Finding the biaxial strain in the (001) plane that gives AlInAs2 (P-4m2) a desired density

The question here is at which biaxial strain in the (001) plane the density of AlInAs2 (P-4m2) reaches 4.671 g/cm³, within 0.007 g/cm³. Calculations with PBEsol in VASP 6.6.1 are used to answer it. Calculations are available only at the following settings: -1.2, 0, +1.2 and +2.4 %.

Starting at 0 %, the result is 4.769 g/cm³. The value so far is too high. Since stretching a crystal usually lowers its density, the next setting to try is +1.2 %, which gives 4.719 g/cm³. Following a straight line through the previous two results leads to about +2.4 %, so the next run is at +2.4 %. It gives 4.674 g/cm³. The result lies within the tolerance of the target value, so no further runs are needed.